This section describes a search among 10 crystals of space group Pmn2_1 for a band gap of 1.810 eV, within a tolerance of 0.070 eV. Each candidate was calculated in turn with r2SCAN as implemented in GPAW. For all candidates, the mean atomic mass is already known. The values are given in the following table.

| candidate | mean atomic mass (u) |
|---|---|
| AlCuSe2 | 62 |
| HfNiGe2 | 96 |
| WSnO5 | 55 |
| TaNb2N3 | 68 |
| AlCuS2 | 39 |
| CrHO2 | 21 |
| AlCuTe2 | 86 |
| NbMoS4 | 53 |
| TiWSi2 | 72 |
| FeOF | 30 |

For crystals of space group Pmn2_1, earlier results indicate that the band gap is mostly smaller where the mean atomic mass is higher. The choice of candidates follows this trend.

The first candidate is AlCuSe2, whose band gap comes out as 0.223 eV. The result falls short of the target, which points to a crystal with a lower mean atomic mass. For CrHO2, with 21 u, the value is 2.174 eV. A linear estimate from the last two results places the target near a mean atomic mass of 29 u. The closest remaining candidate is FeOF, at 30 u, which gives 1.819 eV. This crystal is the one we were looking for, and the search ends here.